This search asks at which strain along [0001] under uniaxial stress the uniaxial stress of Si3Ge3N8 (R3) reaches 12.3 GPa, within 1.0 GPa. PET-MAD-S 1.6 calculations in UPET answer it. The data set contains runs at -3, -1.5, +1.5 and +3 % only.

Starting at -3 %, the calculation gives -14.7 GPa. The current value is too low, and more stretching needs more tensile stress. The search therefore continues with -1.5 %, where it finds -7.2 GPa.

A linear estimate from the last two runs puts the target near +2.4 %. We run at +3 %, the closest setting available, and obtain 12.9 GPa. With this result inside the tolerance, the search is complete.